The aim is to find, by calculation with LDA in CP2K, the strain along [111] under uniaxial stress for which the mean nearest-neighbour distance of BP (zinc blende) equals 1.9458 Å within 0.0004 Å. Calculations are available at -1, -0.5, 0, +0.5 and +1 % and at no other settings.

We begin at +1 %, where the calculation yields 1.9467 Å.

With the current result too high, the next step follows from the fact that stretching a crystal usually moves its atoms apart. That step is +0.5 %, and its value is 1.9455 Å.

Here the result agrees with the target of 1.9458 Å to within the tolerance, and the search closes after two runs.

If the runs are interpolated, the setting for exactly 1.9458 Å comes out at about +0.625 %.